**Finding a target effective hole mass among crystals that contain cadmium**

Which of 11 crystals that contain cadmium has an effective hole mass of 1.19 mₑ, within 0.03 mₑ? I calculated the effective hole mass with r2SCAN+rVV10 in VASP, one candidate at a time. Values of the minimum direct gap from earlier calculations are available for all candidates. They are listed here.

```
candidate     structure  minimum direct gap (eV)
CdHgI4            P-4m2                    1.858
ZnCdTe2           P-3m1                    0.601
CdCl2             P-4m2                    3.344
CdSn5S6              Pm                    0.896
MgCdSn2O4          P4mm                    1.547
CdPbTeSe           P3m1                    1.711
CdTe        zinc blende                    1.164
Cd2TeS            P-4m2                    0.900
LiCdP      half-Heusler                    1.105
Cd5TeSe4          I-4m2                    0.859
CdCl2              Ibam                    3.588
```

Among crystals that contain cadmium, earlier results show that those with a larger minimum direct gap mostly have a larger effective hole mass. I used this to guide the choice.

The first candidate is Cd2TeS, and its effective hole mass comes out as 0.24 mₑ. The result lies below the target, so the next candidate was CdCl2 (Ibam), with a larger minimum direct gap of 3.588 eV. Its result is 1.18 mₑ. So this is the crystal that the search was meant to find, reached after two runs.